For TiO2 (I4_1/amd), we look for the strain along [001] under uniaxial stress that gives a band gap of 2.27 eV (within 0.01 eV). Calculations with PBE in FLEUR MaX-R8.1 will tell us. A note on structures. These were relaxed with LDA before the calculations here. We can only run the calculation at a fixed set of settings. These are -2, -1, 0, +1 and +2 %.

Our starting point is -1 %. There the value is 2.12 eV.

Too low. We need a second point to see which way the value moves. At 0 % it is 2.17 eV.

Draw a straight line through the last two runs. It reaches the target at about +2.0 %. The nearest available setting is +2 %. It gives 2.27 eV.

That is within the tolerance, so the search ends.